### Finding the thickness of a film with (110) faces that gives GaP (zinc blende) a target electron affinity

Using CP2K at the LDA level, we search for the thickness of a film with (110) faces that brings the electron affinity of GaP (zinc blende) to 4.44 eV within 0.01 eV. Within this study, simulations are restricted to 3.9, 7.8, 11.7 and 15.6 Å.

Starting from 3.9 Å, the result is 3.98 eV. Here the first setting, taken from one end of the range, gave too low a result. Consequently, the search moves to 11.7 Å, which gives 4.42 eV. Still short of the target after a step in the right direction, the search continues at 15.6 Å, yielding 4.44 eV. The result agrees with the target of 4.44 eV within the tolerance, and the search is complete.